We had 14 crystals that contain oxygen and wanted one with a mean nearest-neighbour distance of 1.892 Å, give or take 0.020 Å. Each candidate took its own r2SCAN calculation in VASP, one after the other. What we knew going in was the mean atomic mass of each candidate, shown below.

| candidate | mean atomic mass (u) |
|---|---|
| LiYO2 (P6_3/mmc) | 32.0 |
| Si2GeSnO8 (Pmmm) | 31.3 |
| Al3InO6 (Pm) | 29.2 |
| LiVO3 (R-3) | 21.2 |
| SnBiO4 (I-4m2) | 65.3 |
| TiC3O8 (C2) | 17.7 |
| KHgCO3F (P-6m2) | 45.5 |
| BaHfAl2O6 (P4/mmm) | 46.6 |
| Ba2CdGeO5 (Pmm2) | 60.0 |
| TiGeO3 (P4mm) | 33.7 |
| KNO2 (Imm2) | 21.3 |
| Zr2N2O (I4/mmm) | 45.3 |
| Rb3BrO (Pm-3m) | 70.5 |
| Sr2ZrSnO6 (P4/mmm) | 48.1 |

Earlier work on crystals that contain oxygen had shown that a higher mean atomic mass mostly meant a larger mean nearest-neighbour distance, so we chose accordingly.

The search began with LiVO3, at 1.793 Å. To bring the value up, the next pick had a higher mean atomic mass. It was Al3InO6, whose mean atomic mass was 29.2 u, and the result was 1.830 Å. The linear estimate from the last two results gave a mean atomic mass of about 42.6 u for the target. Nearest among the rest was Zr2N2O, at 45.3 u, with a result of 2.043 Å. Joining the last two results with a straight line, we put the target at a mean atomic mass of roughly 33.9 u. We took TiGeO3, the closest one left at 33.7 u, and got 1.909 Å. So this was the crystal we had been looking for.